The biaxial strain in the (11-20) plane is sought at which CoGe (R-3m) has a density of 8.821 g/cm³ within 0.005 g/cm³. Each run is a PBEsol calculation in VASP 6.6.1. The choice of setting is restricted to -0.5, 0, +0.5 and +1 %.

The first run, at 0 %, gives 8.896 g/cm³. So far the value is too high, and stretching a crystal usually lowers its density. This points to +0.5 %, which gives 8.859 g/cm³. By a straight line through the last two results, the target lies at about +1.01 %. Run at the nearest setting, +1 %: 8.819 g/cm³. This meets the target within the tolerance, and no further runs are needed.